Among 10 crystals of space group I-42d, one was sought with a minimum direct gap of 3.9 eV, within 0.1 eV. The PBE+D3 calculations, run in CP2K 2026.2, took one candidate at a time. Earlier calculations had already given the mean nearest-neighbour distance of each candidate, as listed below.

| candidate | mean nearest-neighbour distance (Å) |
|---|---|
| GaAgSe2 | 2.49 |
| MgSiP2 | 2.32 |
| MgSiAs2 | 2.44 |
| AgGaS2 | 2.36 |
| SnTe2 | 2.80 |
| LiInSe2 | 2.53 |
| ZnCl2 | 2.30 |
| GaAgTe2 | 2.69 |
| MgSiN2 | 1.85 |
| SnO2 | 1.97 |

This rule held for crystals of space group I-42d in earlier results: those with a larger mean nearest-neighbour distance mostly had a smaller minimum direct gap. It shaped the order of the search. The first candidate was GaAgTe2, with a minimum direct gap of 0.3 eV. With the result too low, the next pick was SnO2, whose mean nearest-neighbour distance was smaller at 1.97 Å. It gave 2.5 eV. The value was too low, pointing to a smaller mean nearest-neighbour distance. The next candidate, MgSiN2 with 1.85 Å, gave 3.9 eV. This crystal met the target, and the search ended there.